# Matching a target transverse speed of sound within crystals of space group P-6

Candidates from 13 crystals of space group P-6 are calculated one by one with PBEsol in the unnamed code until one has a transverse speed of sound of 4.24 km/s within 0.06 km/s.

Values of volume per atom for all candidates, taken from earlier calculations, are as follows.

| candidate | volume per atom (Å³) |
|---|---|
| Ta2MoN3 | 11.026 |
| TaNbMoP3 | 15.044 |
| TaVN2 | 10.300 |
| Ta2VN3 | 10.493 |
| Hf3Si3N8 | 13.393 |
| TaNbN2 | 11.245 |
| Ca6Ag6SbAsP4 | 20.184 |
| TaVMoP3 | 14.169 |
| TaNbVN3 | 10.469 |
| Zr3Si3N8 | 13.503 |
| TiTaVN3 | 10.210 |
| TaMoN2 | 10.946 |
| Ta2NbN3 | 11.237 |

Earlier results for crystals of space group P-6 show that those with a larger volume per atom mostly have a lower transverse speed of sound, which guides the choice. The search begins with TaVMoP3, with a transverse speed of sound of 4.06 km/s. Being too low, the result calls for a smaller volume per atom. Hf3Si3N8, with 13.393 Å³, gives 2.47 km/s. Hf3Si3N8 moved away from the target despite the rule of thumb, showing that the volume per atom does not decide alone. The search continues. Since the result is too low, we turn to a smaller volume per atom and take TiTaVN3 (10.210 Å³). It gives 4.36 km/s. Linearly, the last two results point to a volume per atom of about 10.412 Å³. Among the remaining candidates, TaNbVN3 (10.469 Å³) is closest. It gives 4.24 km/s. It is thus the crystal sought, identified after four runs.